# Finding the biaxial strain in the (001) plane that gives AlRu (CsCl type) the wanted Fermi velocity

Calculations with FLEUR MaX-R8.1 at the revPBE level are employed to determine the biaxial strain in the (001) plane at which the Fermi velocity of AlRu (CsCl type) equals 5.503 ×10⁵ m/s within 0.010 ×10⁵ m/s. The structures had been optimised beforehand with PBEsol, a different method from that of the present calculations. It should be kept in mind that the available settings are limited to -2, -1, 0, +1 and +2 %.

The opening run is made at +2 % and returns 5.461 ×10⁵ m/s.

A value that is too low at the very end of the range leaves only the settings on one side to be tried, and the search accordingly moved to +1 %, where the result was 5.497 ×10⁵ m/s.

This value is within the tolerance of the target, so no further runs were needed, and the search was complete after two runs.